### Tuning the density of states near the Fermi level of ReSnSe4 (P-6m2) through the biaxial strain in the (0001) plane

The density of states near the Fermi level of ReSnSe4 (P-6m2) depends on the biaxial strain in the (0001) plane. We look for the biaxial strain in the (0001) plane that gives 0.534 states/eV per atom, within 0.005 states/eV per atom. For this we run rev-vdW-DF2 calculations in VASP. The runs are limited to -0.8, 0, +0.8 and +1.6 %.

At 0 %, the first run gives 0.569 states/eV per atom. This value is too high. One run does not show which way to go. So we make a second run at -0.8 %. It gives 0.603 states/eV per atom.

A straight line through the last two runs reaches the target at about +0.82 %. The nearest available setting is +0.8 %. It gives 0.532 states/eV per atom. The value lies within the tolerance. We stop after three runs.

All runs just described are gathered in the table below. Read it from top to bottom to follow the order of the work.

<table>
<tr><th>strain (%)</th><th>DOS within 0.2 eV of the Fermi level (states/eV per atom)</th></tr>
<tr><td>0</td><td>0.569</td></tr>
<tr><td>-0.8</td><td>0.603</td></tr>
<tr><td>0.8</td><td>0.532</td></tr>
</table>